# Matching a target band gap within crystals that contain oxygen

We search among 15 crystals that contain oxygen for a crystal with a band gap of 1.05 eV, within 0.20 eV. We calculate the band gap for one candidate at a time with revPBE+D3(BJ) in CP2K. The geometries stem from an earlier relaxation at the PBEsol level.

The table below lists the mean atomic mass, which we know in advance for all candidates.

| candidate | structure | mean atomic mass (u) |
|---|---|---|
| K2HgO2 | I4/mmm | 62.2 |
| Lu2HgO4 | I4/mmm | 87.8 |
| SiO2 | P3_221 | 20.0 |
| In2O3 | Pbcn | 55.5 |
| Si3SnO8 | C2 | 27.6 |
| ZnCdGeO4 | Imma | 44.9 |
| SiO2 | Fd-3m | 20.0 |
| ZnO | zinc blende | 40.7 |
| BPO4 | C2 | 17.6 |
| AlGa3O6 | Cm | 33.2 |
| MgSnO3 | R-3 | 38.2 |
| Ba8Sb4H2O | I4/mmm | 106.9 |
| SiGeO4 | I4_1md | 27.5 |
| In2O3 | Pnma | 55.5 |
| La4GaCuO8 | C2/m | 58.4 |

The choice of candidates follows a trend seen in earlier results for crystals that contain oxygen. In these, a higher mean atomic mass usually comes with a smaller band gap. For BPO4, the first candidate, the calculation gives 3.75 eV. Since the result is too high, the next candidate has a higher mean atomic mass. In2O3 (Pnma) (55.5 u) gives 0.40 eV. A linear estimate from the last two results places the target near a mean atomic mass of 48.1 u. The nearest remaining candidate, ZnCdGeO4 with 44.9 u, yields 0.89 eV. This crystal is therefore the one we look for, and the search ends.